The question to be answered is at which biaxial strain in the (001) plane the volume per atom of SiGe (zinc blende) reaches 21.72 Å³, within 0.03 Å³. It is answered by calculations with PET-OMat-S in UPET 0.3.1. Calculations can be carried out at the following settings only: -2.4, -1.6, -0.8 and 0 %.

A starting value of 21.95 Å³ is obtained at 0 %.
The next setting is fixed by the observation that stretching a crystal usually gives it more volume. As the present value is too high, the run is made at −1.6 %. It gives 21.49 Å³.
From a linear estimate based on the last two results, the target should be reached near −0.80 %. The run is therefore made at −0.8 %, the closest setting available, and 21.72 Å³ is obtained.
This is within the tolerance, and the search is ended.